# Finding the biaxial strain in the (11-20) plane that gives a target volume per atom for GaIn5N6 (P3m1)

Target: volume per atom of GaIn5N6 (P3m1) equal to 15.969 Å³ within 0.040 Å³, varying biaxial strain in the (11-20) plane. Method PBE, code VASP 6.6.1. The setting can only take the values -1.5, 0, +1.5 and +3 %.

At 0 % the result is 15.382 Å³. The last value is too low, and stretching a crystal usually gives it more volume. The next setting is therefore +1.5 %, with a result of 15.660 Å³. Fitting a line through the last two results puts the target near +3.2 %. I ran the nearest setting, +3 %: 15.964 Å³. The target was 15.969 Å³, and this result is within the tolerance, which ends the search.